Which biaxial strain in the (10-10) plane gives ZnHgSeS (P3m1) the maximum zone-centre phonon frequency without LO shift I want

To find the biaxial strain in the (10-10) plane at which the maximum zone-centre phonon frequency without LO shift of ZnHgSeS (P3m1) comes to 299 cm⁻¹, give or take 1 cm⁻¹, I did a series of MACE-MPA-0+D3(BJ) runs in MACE. The only settings available for runs are -4.5, -3, -1.5 and 0 %.

I began with 0 % and got 291 cm⁻¹. The next run uses -3 % and gives 304 cm⁻¹. I chose it because the first run, made at the extreme setting, gave a result that was too low, so only settings on one side were left. A straight line through the last two runs reaches the target at about -1.8 %. The nearest setting available is -1.5 %, which gives 299 cm⁻¹. That is within the tolerance, so the search ends here.